**Finding the shear strain between [110] and [001] that gives MgSe (rock salt) a target band gap**

A band gap of 1.53 eV, within 0.02 eV, is targeted for MgSe (rock salt) by varying the shear strain between [110] and [001]. All runs were made in Elk 10.4.9 with LDA. All structures were relaxed with PBEsol before these calculations were carried out. Calculations can be carried out at 0, +1.8, +3.6 and +5.4 % only.

A first calculation was made at 0 %, giving 1.66 eV. A result that is too high at the edge of the range leaves only one direction open. Accordingly, +3.6 % was chosen next, giving 1.48 eV. The linear estimate based on the last two points is about +2.6 %. Since +1.8 % is the nearest setting that can be used, it was run next and yields 1.57 eV. Between the adjacent settings +1.8 % and +3.6 %, the result passes through the target of 1.53 eV, but both values miss it by more than the tolerance. The best available setting is therefore +1.8 %, with 1.57 eV. A linear estimate puts the crossing at about +2.6 %.

All runs described above are listed below in the order in which they were carried out.

```
strain (%),band gap (eV)
0,1.66
3.6,1.48
1.8,1.57
```